### Tuning the density of NiSb (NiAs type) by biaxial strain in the (0001) plane

The target is a density of 8.33 g/cm³ for NiSb (NiAs type), with an accepted deviation of 0.02 g/cm³. The required biaxial strain in the (0001) plane is found from a series of MACE-MPA-0 calculations in MACE 0.3.16. Only the settings -2, -1, 0, +1 and +2 % are available for runs.

The search is started at 0 %, where 8.44 g/cm³ is found. Because stretching a crystal usually lowers its density and the current value is too high, +2 % is chosen for the next run. It yields 8.21 g/cm³. The last two runs are joined by a straight line, which meets the target at roughly +1.0 %. A run at +1 %, the nearest available setting, yields 8.33 g/cm³. This is within the tolerance around the target of 8.33 g/cm³, and the search is ended after three runs.